**The biaxial strain in the (001) plane at which HfH2 (I4/mmm) attains a prescribed strain normal to the plane**

The biaxial strain in the (001) plane is varied until the strain normal to the plane of HfH2 (I4/mmm) lies within 0.200 % of -1.318 %. The strain normal to the plane is obtained with r2SCAN in the unnamed code. Only the settings -1.6, -0.8, +0.8 and +1.6 % are available for calculation.

At +0.8 %, the first run yields -0.923 %. The search has so far given a value that is too high. We used the fact that a crystal that is stretched in a plane usually gets thinner across it to choose the next setting. That setting is +1.6 %. The result is -1.853 %. The search ends without a setting that meets the tolerance. The two neighbouring settings +0.8 % and +1.6 % bracket the target of -1.318 %. Their results both lie outside the tolerance. The closest result is -0.923 %, obtained with +0.8 %. Interpolating linearly between them gives about +1.14 %.